# Finding the biaxial strain in the (11-20) plane at which SiC (P6_3mc) has the desired density

At what biaxial strain in the (11-20) plane does the density of SiC (P6_3mc) reach 3.157 g/cm³, within 0.010 g/cm³? This is determined by calculations with PBEsol in SIESTA. Runs may be made at -1, 0, +1 and +2 %. No other settings are possible.

The initial run at −1 % gives a value of 3.230 g/cm³. It is known that stretching a crystal usually lowers its density. With the current value too high, this points to +1 % as the next setting, which gives 3.124 g/cm³.

From a straight line through the last two points, about +0.4 % is expected to meet the target. The nearest setting is 0 %, and it gives 3.177 g/cm³. Since 0 % and +1 % are neighbours among the available settings and bracket the target of 3.157 g/cm³ without either meeting the tolerance, no suitable setting exists. The better of the pair is 0 %, which gives 3.177 g/cm³. A linear fit between the two results puts the crossing at about +0.4 %.

The table below records each run in the order performed.

```
strain (%)  density (g/cm³)
−1                    3.230
1                     3.124
0                     3.177
```